Exercise: the pressure that gives AsTe3H (R-3) a chosen density

Problem: for AsTe3H (R-3), which pressure brings the density to 6.900 g/cm³ within 0.010 g/cm³? Each trial is a PBE+D3(BJ) calculation in VASP. The search is restricted to 0, 0.5, 1 and 2 GPa, since no other settings can be run.

Start at 0 GPa: the result is 6.676 g/cm³. Because pressure raises the density, a result that is too low calls for 1 GPa next. It gives 6.793 g/cm³. A straight line through the last two runs reaches the target at about 1.91 GPa. The nearest available setting is 2 GPa, which gives 6.905 g/cm³. The result meets the target 6.900 g/cm³ within the tolerance, so no further run is needed.